Which of 8 crystals of four elements comes to a shear modulus of 98.0 GPa, within 3.0 GPa? Calculations with SevenNet-0 in SevenNet, made one candidate at a time, answer this. Earlier calculations provide the following values of the formation energy for the candidates.

```
candidate    structure  formation energy (eV/atom)
BaSrHf2O6        Fm-3m                     -3.4080
Ba3CaTi4O12      Im-3m                     -3.1173
Sc2SnPbO6           R3                     -2.4604
LaLuPCl            R3m                     -1.6882
FePdSn2Pb2          C2                     -0.0383
Hf2GeSnO8         P2/m                     -2.5928
HfTaCrN3          Imm2                     -1.0596
HfTiSiGe            Pm                     -0.7229
```

For crystals of four elements, earlier results indicate that the shear modulus is mostly lower where the formation energy is higher. I chose the candidates accordingly.

I began with Hf2GeSnO8, which gave 91.4 GPa.

To bring the value up, I chose Ba3CaTi4O12, whose formation energy is lower at -3.1173 eV/atom. Its result was 92.6 GPa.

The value was too low. BaSrHf2O6 has a lower formation energy (-3.4080 eV/atom) and gave 98.2 GPa.

This crystal is the one that was sought, and the search ended after three runs.